Of 12 crystals of three elements, the aim was to identify one with a volume per atom of 31.53 Å³, to within 0.80 Å³. The volume per atom was obtained with PBE in the unnamed plane-wave code, candidate by candidate. The following table lists the known mean atomic mass of each candidate.

```
candidate          mean atomic mass (u)
Zn4Se3S (I-42m)                    66.3
Li2GaC6 (F-43m)                    17.3
Al4FeCo3 (P4/mmm)                  42.6
Ge3Te2S (P6/mmm)                   84.2
GaCuP (P4/mmm)                     54.7
TiSn2O6 (C2/m)                     42.4
Mg3BeTe4 (P-43m)                   74.0
GaSnAs (P-6m2)                     87.8
Ca2TeSe (P4/mmm)                   71.7
YZr2O2 (P-6m2)                     60.7
Sn2As2Se (P6/mmm)                  93.2
ZrAl5N6 (P-3m1)                    25.8
```

The choice was guided by earlier results for crystals of three elements, in which a higher mean atomic mass mostly went with a larger volume per atom.

The search began with Ge3Te2S, which gave 39.44 Å³. Since the result was too high, the next candidate was chosen with a lower mean atomic mass. This was Zn4Se3S (66.3 u), which gave 22.66 Å³. Based on a linear estimate from the last two results, the target corresponded to a mean atomic mass of about 75.8 u. Next came Mg3BeTe4, the nearest remaining candidate (74.0 u), which gave 31.27 Å³. It was thus the crystal the search had aimed at, and no further candidates were examined.